For HgTe (zinc blende), the share of Hg replaced by Mg is adjusted until the Grüneisen parameter comes to 0.576, within 0.007. The Grüneisen parameter is calculated with r2SCAN in VASP. Runs are available only at 0, 25, 50, 75 and 100 %.

The first setting is 100 %. It gives 0.558. The starting setting was the most extreme one available. Its value fell short of the target. Settings on the far side do not exist, so the search moved the other way. With 75 %, the value is 0.575. This value lies close enough to the target of 0.576. The search is complete.